**Biaxial strain in the (100) plane and the minimum direct gap of GeO2 (rutile)**

The question here is at which biaxial strain in the (100) plane the minimum direct gap of GeO2 (rutile) comes within 0.005 eV of 0.850 eV. I answered it with AM05 calculations in SIESTA. Only the settings 0, +0.8, +1.6 and +2.4 % are open to calculation here.

A first calculation at 0 % gives 0.914 eV. At the extreme setting used first, the result was too high. I therefore turned to the remaining side and ran +1.6 %, which gives 0.831 eV.

The target lies between the results at 0 % and +1.6 %, so I ran +0.8 %, which lies between them. It gives 0.847 eV. With this result the search is finished, after three runs in total. From an interpolation between the runs, I estimate that exactly 0.850 eV is reached near +0.764 %.